## Finding the share of Si replaced by Ta that gives SiGe (zinc blende) a chosen volume per atom

Here we want to know what share of Si replaced by Ta brings the volume per atom of SiGe (zinc blende) to 23.094 Å³, within a tolerance of 0.100 Å³. Each step is a calculation with PBEsol using GPAW 26.7.0. Before you choose, check which settings are available. The calculations exist only for 0, 25, 50, 75 and 100 %.

At 0 %, the first run comes out at 21.450 Å³. The first run already used a setting at the end of the range, and its value came out too low. That leaves only the settings on one side of it, so the next run uses 25 %. It gives 22.604 Å³. Right direction, not far enough. So the next setting is 75 %, and the result is 23.872 Å³. From the last two runs, a linear estimate puts the target at roughly 44 %. We take 50 %, the nearest available setting, and obtain 23.131 Å³. That is within the tolerance of the target, so the search is finished.